**Setting the biaxial strain in the (001) plane to hit a target Fermi velocity for InAg (C2/m)**

To find the biaxial strain in the (001) plane that gives InAg (C2/m) a Fermi velocity of 12.304 ×10⁵ m/s (within 0.020 ×10⁵ m/s), I ran VASP with PBEsol at several settings. We can only run it at -3.6, -2.4, -1.2 and 0 %.

The first run, at 0 %, gave 12.127 ×10⁵ m/s.

Since the first setting sits at the edge of the range and fell short, only one direction is open. I ran -1.2 % next. The result is 12.306 ×10⁵ m/s.

This lies within the tolerance of the target. The search took two runs.